For ZrHfCo6B (P4mm), the biaxial strain in the (100) plane giving a mean nearest-neighbour distance of 2.1862 Å within 0.0040 Å is searched for, using PBE as implemented in VASP 6.6.1. The settings considered here are restricted to -3.6, -2.4, -1.2 and 0 %.

Starting at 0 %, the calculation gives 2.2310 Å.

It is known that stretching a crystal usually moves its atoms apart. With the current value too high, the calculation was therefore repeated at −1.2 %, which yielded 2.2136 Å.

From a straight line through the two most recent results, the target is expected at about −3.1 %. The run is made at −3.6 %, the nearest available setting, and gives 2.1755 Å.

A linear estimate from the last two runs places the target near −2.9 %. The closest setting available is −2.4 %, and it yields 2.1956 Å.

The target of 2.1862 Å lies between the results for the neighbouring settings −3.6 % and −2.4 %, but neither result falls within the tolerance. The closest is −2.4 %, with 2.1956 Å. Linear interpolation between the two results places the target at about −3.0 %.